**A crystal with a chosen volume per atom among crystals that contain lanthanum**

Which of 9 crystals that contain lanthanum has a volume per atom of 29.79 Å³, within 0.70 Å³? Each candidate is calculated in turn. The calculations use PET-OMat-S in UPET.

The table below gives the known mean atomic mass of each candidate.

```
candidate	mean atomic mass (u)
LaMg (CsCl type)	81.6
LaTi2TaO8 (I-4m2)	45.3
LaSeF (P6_3/mmc)	79.0
LaFe3Si2 (P6/mmm)	60.4
LaIn5Rh (P4/mmm)	116.6
LaCo2P2 (I4/mmm)	63.7
LaHg (CsCl type)	169.8
LaRhSn (P-62m)	120.2
LaRh2B2C (I4/mmm)	63.1
```

Earlier results for crystals that contain lanthanum show a trend. Those with a higher mean atomic mass mostly have a larger volume per atom. This guides the choice. The rule applies only to crystals that contain lanthanum. The opening candidate is LaSeF, with a result of 21.47 Å³. This lies below the target. The search moves to a higher mean atomic mass. The candidate is LaRhSn (120.2 u), and it gives 23.31 Å³. The value falls short. A higher mean atomic mass should help. LaHg has 169.8 u and gives 29.92 Å³. The match is found. The search ends here, after three runs.